We look for a crystal with a shear modulus of 112.1 GPa, within 4.0 GPa, among 13 crystals of three elements. Each candidate is calculated separately with PET-OMAD-S+D3(BJ), using UPET 0.3.1.

Previous calculations supply the volume per atom of all candidates, as shown in the table below.

| candidate | structure | volume per atom (Å³) |
|---|---|---|
| Ga4InSb5 | I-4m2 | 28.61 |
| MgGeN2 | I-42d | 11.54 |
| Zn6Se5S | Cm | 21.13 |
| Al2SbAs | P-4m2 | 25.10 |
| Mg3Te2S | P3m1 | 28.31 |
| Al5As2P3 | Imm2 | 20.83 |
| Si5PbN8 | Pm | 11.17 |
| Al5InP6 | Cm | 20.66 |
| GaAlSb2 | P-4m2 | 27.85 |
| ZnCdTe2 | P3m1 | 29.89 |
| AlIn2Sb3 | C222_1 | 31.47 |
| AlGa2P3 | I-4m2 | 19.69 |
| Si5GeC6 | P3m1 | 10.41 |

Earlier results for crystals of three elements show that those with a larger volume per atom mostly have a lower shear modulus. This trend guides the choice of the next candidate.

The search starts with AlIn2Sb3. Its calculated shear modulus is 21.8 GPa.

The result lies below the target, so the next choice is AlGa2P3, with a smaller volume per atom of 19.69 Å³. This gives 43.9 GPa.

To raise the value toward the target, we move to a smaller volume per atom with Si5GeC6, whose volume per atom is 10.41 Å³. Its result is 170.9 GPa.

Since the last result is too high, MgGeN2 is chosen next for its larger volume per atom of 11.54 Å³. The calculation gives 76.1 GPa.

The value is below the target. The next candidate therefore has a smaller volume per atom: Si5PbN8, at 11.17 Å³, gives 86.8 GPa.

What the results and the search rule suggest is a crystal with a volume per atom from 10.41 Å³ to 11.17 Å³. No candidate that has not yet been tried lies in that interval. The search is therefore closed after five runs without a match, and the closest value reached was that of Si5PbN8, at 86.8 GPa.